The volume per atom of Si7Ge (Cmm2) was calculated with VASP at the PBE level for several values of the share of Ge replaced by Sn, until a value of 22.0 Å³ was reached within 0.1 Å³. The available settings are restricted to 0, 33.3, 66.7 and 100 %.

A first run at 33.3 % gave 22.4 Å³.

As the result exceeded the target and one run does not indicate the direction, a second calculation was performed at 66.7 %, yielding 22.9 Å³.

A linear estimate based on the last two results places the target near 7 %. The closest available setting is 0 %, at which 22.0 Å³ was obtained.

This is within the tolerance, and the search was therefore ended.